optB88-vdW calculations in SIESTA are used to find the biaxial strain in the (001) plane that gives YNiBi (half-Heusler) a maximum zone-centre phonon frequency without LO shift of 183.1 cm⁻¹. A result within 0.8 cm⁻¹ counts as a match. The choice of setting is limited to -2, -1, 0, +1 and +2 %.

The first calculation is done at 0 %. It gives 181.4 cm⁻¹. The value is below the target. A second run at +2 % is needed to find the direction. It gives 172.7 cm⁻¹.

That step was in the wrong direction. A run at −2 %, on the opposite side, gives 188.4 cm⁻¹. The last two points, joined by a straight line, meet the target at about −0.6 %. The closest setting on offer is −1 %. There the value is 183.6 cm⁻¹. The search ends here, after four runs. The result is within the tolerance.